Worked exercise: using PBEsol in Quantum ESPRESSO, determine the thickness of a film with (110) faces for which the mean nearest-neighbour distance of ZnNi (P4/mmm) equals 2.4448 Å to within 0.0010 Å. Runs are available at 5.7, 7.5, 9.4 and 11.3 Å only, so the answer must be sought among these settings.

The opening run is made at 5.7 Å, and it returns 2.4332 Å.

With the first run made at a limit of the range and its value too low, settings on only one side are left for consideration. 9.4 Å is selected next. The result is 2.4490 Å.

The runs at 5.7 Å and 9.4 Å bracket the target. A run at 7.5 Å, inside that interval, yields 2.4449 Å.

This meets the target of 2.4448 Å within the tolerance, and the search ends after three runs.